Which of 13 oxygen vacancies in crystals that contain oxygen has a defect formation energy of 3.55 eV, within 0.10 eV? The defect formation energy is calculated with PBEsol in the unnamed code, one candidate at a time.

Values of maximum shift of a host atom for all candidates are available from previous calculations:

| candidate | crystal structure | defect | max. shift of a host atom (Å) |
|---|---|---|---|
| ScFeO3 | R32 | O vacancy (next to 2 Fe), cell of 39 atoms | 0.153 |
| Ba3SrMo4O16 | P1 | O vacancy (site 7 of 16), cell of 23 atoms | 0.295 |
| NbGa2SbO8 | Cm | O vacancy (site 8 of 8), cell of 35 atoms | 0.285 |
| Al2O3 | C2/m | O vacancy (site 2 of 3), cell of 29 atoms | 0.201 |
| PbTiO3 | P4mm | O vacancy (next to 2 Ti), +2% biaxial strain in the (001) plane, cell of 39 atoms | 0.174 |
| WO3 | P4/ncc | O vacancy (next to 1 W), cell of 31 atoms | 0.526 |
| HfTi2WO8 | Pmm2 | O vacancy (next to 1 Hf and 2 Ti), cell of 23 atoms | 0.133 |
| Ba2ZrTiO6 | Fm-3m | O vacancy, cell of 39 atoms | 0.098 |
| TaAlO4 | Pbcn | O vacancy (next to 2 Al and 1 Ta), cell of 47 atoms | 0.128 |
| SiGe2SnO8 | P1 | O vacancy (site 7 of 8), cell of 35 atoms | 0.482 |
| Al4SnO8 | C2/m | O vacancy (next to 4 Al), cell of 38 atoms | 0.242 |
| Sr3TaAl3Si2O14 | P321 | O vacancy (next to 1 Al and 1 Ta), cell of 45 atoms | 0.212 |
| TaNbAl2N4O2 | P1 | O vacancy (next to 1 Al and 1 Ta), cell of 29 atoms | 0.329 |

Among oxygen vacancies in crystals that contain oxygen, those with a larger maximum shift of a host atom have mostly had a lower defect formation energy in earlier results, and the search uses this as a guide.

For the O vacancy in Sr3TaAl3Si2O14, the first candidate, the defect formation energy comes out as 6.17 eV. The result is too high. The next candidate, the O vacancy in TaNbAl2N4O2, has a larger maximum shift of a host atom (0.329 Å) and gives 5.91 eV. Too high. Moving to a larger maximum shift of a host atom, the next candidate is the O vacancy in SiGe2SnO8 (0.482 Å), with a result of 3.40 eV. The search ends without a match. From the results so far and the rule that guided the search, the wanted crystal should have a maximum shift of a host atom between 0.329 Å and 0.482 Å, but none of the untried candidates lies in that interval. The closest result was that of the O vacancy in SiGe2SnO8, at 3.40 eV.